At which biaxial strain in the (10-10) plane the band gap of Ga5InN6 (P31m) reaches 1.075 eV, within 0.020 eV, is determined below by a series of PBEsol calculations in VASP 6.6.1. The available runs are restricted to the settings -2, -1, 0, +1 and +2 %.

Starting at 0 %, the calculation returns 1.369 eV.

The result lies above the target. To establish the direction, a second calculation is carried out at +1 %, which yields 1.220 eV.

From the last two runs, a linear estimate puts the target at approximately +2.0 %. The next run is therefore at +2 %, the nearest setting available, and gives 1.064 eV.

The value is within the tolerance of the target, so the search stops here, after three runs in total.

A record of all runs, in the sequence performed, is given in the table below.

| strain (%) | band gap (eV) |
|---|---|
| 0 | 1.369 |
| 1 | 1.220 |
| 2 | 1.064 |